Finding a crystal with a set transverse speed of sound among crystals that contain iron

Among 10 crystals that contain iron, we looked for a transverse speed of sound of 4.12 km/s to within 0.07 km/s, calculating one candidate at a time with MACE-MPA-0 in MACE 0.3.16.

Earlier calculations had given the mean nearest-neighbour distance for every candidate, as shown in the following table.

```
candidate            mean nearest-neighbour distance (Å)
In2Fe9GeC3 (P-3m1)                                  2.08
La3Al2FeO9 (Cmmm)                                   2.06
FeNi2Pt (Pmm2)                                      2.55
Fe3Co (Fm-3m)                                       2.48
Fe4Sb2TeSe (P-6m2)                                  2.55
MnFeNi5Pt (Immm)                                    2.53
Fe7Ni2 (P-31m)                                      2.53
FeMoSbP (P3m1)                                      2.42
NaNb2FeO6 (P4/mmm)                                  2.17
Cr3Fe3Ni2N2 (P-4m2)                                 2.02
```

The choice followed earlier results for crystals that contain iron, in which a larger mean nearest-neighbour distance was mostly accompanied by a lower transverse speed of sound. A first calculation for FeNi2Pt gave 2.81 km/s. Since the result was too low, we chose NaNb2FeO6, with a smaller mean nearest-neighbour distance (2.17 Å). Its result was 4.08 km/s. This was the crystal we were looking for, so the search ended after two runs.